For MoTe2 (P2_1/m), the question was at which biaxial strain in the (001) plane its density would equal 7.764 g/cm³, to within 0.010 g/cm³. Runs with PBE+D3(BJ) in VASP were made to answer it. Runs were possible at 0, +1, +2 and +3 % and at no intermediate or further settings.

At +1 %, the first run gave 7.938 g/cm³.

At this stage the result was too high. It is known that stretching a crystal usually lowers its density, so the search moved to +3 %. There the value was 7.758 g/cm³.

This met the target within the tolerance, which concluded the search.